For Mg2Si (antifluorite), the shear modulus depends on the share of Si replaced by Sn. The aim is a shear modulus of 38 GPa, within 1 GPa. We calculate it with PBEsol in VASP. Only the settings 0, 25, 50 and 75 % can be computed. Values between them are not available.

We begin at 0 %. The result is 47 GPa. The value from the first run is too high. That run used the outermost setting, so nothing lies further in that direction. We therefore turn to 50 %, and obtain 34 GPa.

A straight line through the two latest results suggests about 35 %. Since 25 % is the nearest setting, we run there. It gives 39 GPa. The target of 38 GPa is thus met. The search required three runs.